# The biaxial strain in its plane that gives CrGeTe3 (single layer) a chosen band gap

The question here is at which biaxial strain in its plane the band gap of CrGeTe3 (single layer) reaches 0.61 eV, within 0.02 eV. It is answered with PBEsol calculations in Quantum ESPRESSO 7.5. Calculations for this entry are available only at 0, +0.8, +1.6 and +3.2 %.

The opening run is made at +1.6 % and comes out at 0.42 eV.

The value is too low so far, and with a single data point the direction is not yet known. The second run, at +3.2 %, comes out at 0.61 eV. This meets the target of 0.61 eV within the tolerance, and the search is complete.